Finding the biaxial strain in the (0001) plane that gives ZnS (P6_3mc) the wanted density

Let's find which biaxial strain in the (0001) plane brings the density of ZnS (P6_3mc) to 3.95 g/cm³, within 0.01 g/cm³. The calculations use SevenNet-l3i5 in SevenNet 0.13.0. Runs exist for -2, -1, 0, +1 and +2 %. Those are the only settings we can pick from.

Our first setting is 0 %, and it gives 4.00 g/cm³. The value so far is too high. We know that stretching a crystal usually lowers its density, so the next setting should lie on the side that corrects this. That points to +2 %, which gives 3.89 g/cm³.

A linear estimate from the last two points puts the target near +0.9 %. So we go to +1 %, the closest available setting, and get 3.94 g/cm³. Since this is within the tolerance of the target value, there is no need for another run.